Among 10 crystals that contain palladium, I wanted one with a band gap of 0.954 eV, to within 0.060 eV. The band gap was calculated with HSE06@PBE in GPAW for one candidate at a time. Structure relaxation was done earlier with rev-vdW-DF2, and I kept those structures here.

The candidates, with their known mean atomic mass:

| candidate | mean atomic mass (u) |
|---|---|
| PdPtS4 (P2_1/c) | 71.62 |
| PdBrCl (Cc) | 73.92 |
| PdPtSe2S2 (Pc) | 87.26 |
| PdPtSe4 (P2_1/c) | 102.90 |
| PdPtSe3S (P2_1) | 95.08 |
| PdSeO3 (P2_1/m) | 46.68 |
| PdCl2 (C2/c) | 59.11 |
| PdBr2 (C2/c) | 88.74 |
| PdBrCl (P2/c) | 73.92 |
| PdPtSe2S2 (P-1) | 87.26 |

In earlier results for crystals that contain palladium, the band gap is mostly smaller when the mean atomic mass is higher. This trend guides the choice.

1. For PdPtSe2S2 (P-1), the first one I calculated, the band gap is 1.020 eV.
2. That is too high, so next is a crystal with a higher mean atomic mass: PdBr2, with 88.74 u. It gives 1.747 eV.
3. For PdBr2 the value went the wrong way despite its mean atomic mass. The rule of thumb does not hold every time, and I carried on. Since the result is above the target, I picked PdPtSe4, with a higher mean atomic mass of 102.90 u. Its result is 0.688 eV.
4. From a linear estimate over the last two runs, the mean atomic mass should be about 99.34 u. The closest remaining candidate is PdPtSe3S at 95.08 u, which gives 0.983 eV.

This crystal is the match, and the search is finished after four runs.